The aim is to find the share of As replaced by P at which the mean nearest-neighbour distance of InAs (zinc blende) reaches 2.57 Å, within 0.01 Å, using PBE calculations in GPAW 26.7.0. The available settings are 0, 25, 50, 75 and 100 %, and runs at settings in between are not possible.

A first run at 0 % comes out at 2.67 Å. Starting from an end setting gave a result that is too high. The search therefore proceeds in the one direction left open, to 50 %, where the result is 2.61 Å.

From the last two runs, a straight line puts the target at about 83 %. Closest to that is 75 %, with a result of 2.59 Å. A straight line through the last two runs reaches the target at about 100 %. The nearest available setting is 100 %, which gives 2.57 Å. Here the result falls within the tolerance around the target 2.57 Å, and the search ends.

The table below lists every run described above, in the order in which it was made.

| share replaced (%) | mean nearest-neighbour distance (Å) |
|---|---|
| 0 | 2.67 |
| 50 | 2.61 |
| 75 | 2.59 |
| 100 | 2.57 |